The question was at which biaxial strain in the (0001) plane the strain normal to the plane of SrSn2As2 (R-3m) comes to −0.84 %, within 0.20 %. We answered it with MACE-MPA-0 calculations in MACE. Runs can be performed at -1.6, -0.8, +0.8 and +1.6 %, and at no other setting.

The first run, at −0.8 %, gave 0.78 %.

So far the result is too high. It is known that a crystal that is stretched in a plane usually gets thinner across it. The search therefore moves to +0.8 %. There the value is −0.74 %.

This meets the tolerance. In total, the search required two runs.